### Finding the biaxial strain in the (0001) plane that gives BaTiO3 (P6_3/mmc) a set mean nearest-neighbour distance

The mean nearest-neighbour distance of BaTiO3 (P6_3/mmc) depends on the biaxial strain in the (0001) plane. We look for the setting that gives 2.1158 Å, within 0.0010 Å. Each run uses rigid-ion Morse in LAMMPS 22 Jul 2025. Our data set gives results at -3, -2, -1 and 0 % only.

The search starts at 0 %, with a result of 2.1252 Å.
Our current result is too high. Because stretching a crystal usually moves its atoms apart, we choose −1 % next. That run gives 2.1165 Å.
The result is within the tolerance, so no further run is needed.